Here we search for the share of Se replaced by Te that gives Sb8Se5S7 (Pm) a band gap of 0.811 eV, with a tolerance of 0.020 eV, by running LDA calculations in GPAW 26.7.0. Before these calculations, the crystal structures had been relaxed with a different method, PBE+D3(BJ). Runs are available at 0, 20, 60, 80 and 100 % and at no other settings.

Our starting point is 20 %, which gives 0.698 eV. That is too low. With one run we cannot yet tell which way to go, so we try 0 % next and get 0.808 eV. We are now close enough to the target of 0.811 eV, and the search is complete after two runs.